Crystals that contain oxygen screened for density

Which of 9 crystals that contain oxygen has a density of 5.50 g/cm³, within 0.20 g/cm³? The density is calculated with SevenNet-0 in SevenNet, one candidate at a time. Known values of mean atomic mass for all candidates:

```
candidate   structure  mean atomic mass (u)
Ba2SrTi3O9       P4mm                    43
Cu2O            Fd-3m                    48
In2Os2O7        Fd-3m                    66
ScPb2SbO6       Fm-3m                    68
TiSnO4          P-3m1                    38
TiVO3             R-3                    29
LuY2Bi3O9        P31m                    75
NiAs2O6         P-31m                    34
BaHfAl2O6       I-42m                    47
```

Within crystals that contain oxygen, earlier results link a higher mean atomic mass to a higher density in most cases. Candidates are chosen with this in mind.

Candidate 1, In2Os2O7, yields 9.15 g/cm³. Too high. Next is Ba2SrTi3O9, whose mean atomic mass is lower at 43 u. Result: 5.46 g/cm³. This is the crystal the search was looking for.